**Finding the biaxial strain in the (0001) plane that gives Zn3AlInO6 (R3m) a chosen volume per atom**

Using LDA in VASP 6.6.1, we determine the biaxial strain in the (0001) plane at which Zn3AlInO6 (R3m) attains a volume per atom of 11.26 Å³, to within 0.01 Å³. We compute this quantity only at -1, -0.5, 0, +0.5 and +1 %.

A first calculation at -1 % gives 11.01 Å³. With the current value too low, we turn to 0 %, because stretching a crystal usually gives it more volume. This run yields 11.14 Å³.

A linear estimate from the last two runs puts the target near +0.92 %, so we run at +1 %, the closest available setting, and obtain 11.26 Å³. The result meets the tolerance, and no further runs are needed.